Looking for the right density among crystals of space group Cm that contain tellurium

Which of 11 crystals of space group Cm that contain tellurium has a density of 5.86 g/cm³, within 0.07 g/cm³? Calculations with SevenNet-0 in SevenNet, one candidate at a time, can find out. For every candidate, the mean atomic mass is known in advance, as follows.

| candidate | mean atomic mass (u) |
|---|---|
| Au2HgSiTe3S | 129.68 |
| Ag2HgSiTeSe2O | 93.24 |
| Ge2TeS | 76.23 |
| CdSnTeSe | 109.42 |
| Ge2Sb2TeSe2S2 | 82.05 |
| Ge6TeSe5 | 79.85 |
| Zn5HgTe6 | 107.76 |
| Ge2Bi2Te5 | 133.47 |
| Cd5HgTe5Se | 123.30 |
| Mg5Te3Se2 | 66.23 |
| InGe2SbTe5 | 113.32 |

For crystals of space group Cm that contain tellurium, earlier calculations suggest that the density is mostly higher when the mean atomic mass is higher. The choice of candidates follows that trend.

First up is Ge2TeS, with a result of 4.84 g/cm³. Since the value is below the target, Zn5HgTe6 follows, its mean atomic mass of 107.76 u being higher. It returns 5.85 g/cm³. This is the crystal the search was looking for, found after two runs.